Question: at which biaxial strain in its plane does the maximum atomic spin moment of NbCrTe4 (single layer) reach 2.81 μB, within 0.01 μB? Calculations with PBE in VASP answer it. Runs are available only at 0, +1, +2 and +4 %.

First run: 0 %, giving 2.67 μB.
The first run sat at an extreme setting and came out too low. That leaves settings on one side only. +1 % is next. It gives 2.71 μB.
A straight line through the two latest runs meets the target at about +3.5 %. At +4 %, the nearest setting, the run gives 2.81 μB.
That is close enough to 2.81 μB. Search done after three runs.